**Search among crystals that contain lead for a given effective electron mass**

The question is which of 12 crystals that contain lead has an effective electron mass of 1.294 mₑ, within 0.020 mₑ. The effective electron mass is calculated with r2SCAN in the unnamed code, one candidate after the other.

For each candidate, the minimum direct gap is known from earlier calculations. The table shows these values.

```
candidate,minimum direct gap (eV)
Si5PbC6 (P3m1),1.176
Ca3PbF8 (P4/mmm),5.028
Ba3Zr2PbO9 (P-3m1),3.602
WPbO4 (I4_1/amd),4.018
ZrHfPb2O6 (Fm-3m),2.892
CsPbCl3 (cubic perovskite),2.466
Ba2TiPbO6 (Fm-3m),2.000
ZrSnPb2O6 (P4/mmm),2.938
HgPb3Se4 (R-3m),0.721
TaPb2BiO6 (Amm2),2.293
Ti2SnPb3O9 (Pmm2),2.513
Cs2Pb2O3 (R-3m),1.636
```

In earlier results for crystals that contain lead, the minimum direct gap and the effective electron mass mostly rise together. A larger minimum direct gap points to a larger effective electron mass. This guides the search.

1. First candidate: CsPbCl3. Result: 0.283 mₑ.
2. The result is below the target. Next is Ca3PbF8, whose minimum direct gap is larger, at 5.028 eV. It gives 1.290 mₑ.

This is the crystal the search looked for.